# Controlling the density of states near the Fermi level of WO2 (rutile) through the thickness of a film with (100) faces

The aim was to find the thickness of a film with (100) faces at which the density of states near the Fermi level of WO2 (rutile) reached 0.336 states/eV per atom within 0.010 states/eV per atom. This was determined from PBEsol calculations in SIESTA. The grid of settings comprised 5, 7.5, 10 and 12.5 Å only.

Starting at 5 Å, we obtained 0.518 states/eV per atom.

A value that was too high came from the first run, which used an extreme setting. The remaining settings all lay on one side, so 10 Å was taken next, with a result of 0.338 states/eV per atom. With this result inside the tolerance, the search ended.